Problem: at which shear strain between [110] and [001] does the mean nearest-neighbour distance of NaTaO3 (cubic perovskite) reach 2.1079 Å, within 0.0004 Å? I answer this with LDA calculations in GPAW. For the calculations, I am limited to 0, +1.5, +3 and +4.5 %.

The first run, at 0 %, gives 2.1165 Å. Starting from the extreme setting gave a value that is too high, so I move inward to +3 %. The result is 2.1107 Å. From the last two points, a straight line gives roughly +4.4 %. The closest setting I can use is +4.5 %, and it gives 2.1079 Å. The result lies within the tolerance, and I end the search.

I collect all of these runs in the following table, in the order in which I made them.

| strain (%) | mean nearest-neighbour distance (Å) |
|---|---|
| 0 | 2.1165 |
| 3 | 2.1107 |
| 4.5 | 2.1079 |